# Finding the strain along a shortest lattice vector under uniaxial stress at which CdSnSe2 (single layer) reaches a target minimum direct gap

Which strain along a shortest lattice vector under uniaxial stress gives CdSnSe2 (single layer) a minimum direct gap of 1.733 eV, within 0.010 eV? Runs with PBEsol in VASP are carried out until this is settled. The setup permits calculations at 0, +0.75, +1.5 and +3 %, and no other values can be chosen.

At +3 %, the calculation yields 1.536 eV.

An extreme setting was tried first. Its result falls short of the target, which leaves settings on one side only. Next: +0.75 %, with 1.693 eV.

The last two runs suggest, by a linear estimate, a setting of about +0.18 %. The closest one available is 0 %, and it yields 1.729 eV.

With this value the target of 1.733 eV is met within the tolerance, and the search is finished.